## MoS2 (P6_3/mmc): number of layers needed for a given band gap

Target: band gap of 0.90 eV for MoS2 (P6_3/mmc), within 0.05 eV. Setting to vary: number of layers. Calculations with PBE+D3(BJ) in VASP. Settings are limited to 1, 2, 3 and 5 layers. Other values cannot be run.

Initial setting 3 layers. Got 1.02 eV. Value too high so far. Direction unknown, so tried 1 layer. Got 1.79 eV. Wrong direction. Next: 5 layers, on the other side. It gives 0.88 eV. This meets the target of 0.90 eV. Done after three runs.